Density among crystals of space group Fm-3m

Among 15 crystals of space group Fm-3m, one is sought whose density equals 6.859 g/cm³, to within 0.300 g/cm³. Candidates are calculated one after another with PET-OMAD-S, using UPET.

The table below gives the mean atomic mass, known in advance, for every candidate.

| candidate | mean atomic mass (u) |
|---|---|
| BaLi3 | 40 |
| BaSrPb6 | 184 |
| LiMg3 | 20 |
| Rb2NaRhF6 | 41 |
| CuW2O6 | 59 |
| ScF3 | 25 |
| Cs3LuBr6 | 105 |
| AuW3 | 187 |
| K2MgZnF6 | 28 |
| NaW2O6 | 54 |
| Rb2NbCl6 | 53 |
| WTeO6 | 51 |
| Cs2TaBiS6 | 85 |
| Ba2ZrSnO6 | 58 |
| Cs2AgBiBr6 | 106 |

In crystals of space group Fm-3m, a higher mean atomic mass has usually been associated with a higher density. This observation, limited to crystals of space group Fm-3m, guides the order in which candidates are examined. The first candidate is Rb2NaRhF6, and its density comes out at 4.465 g/cm³. As the result is too low, CuW2O6 is chosen next, its mean atomic mass of 59 u being higher. It produces 7.778 g/cm³. A straight line through the last two results places the target at a mean atomic mass of about 54 u. Among the remaining candidates, NaW2O6 comes nearest, with 54 u, and gives 7.127 g/cm³. This crystal thus satisfies the condition of the search, which ends here.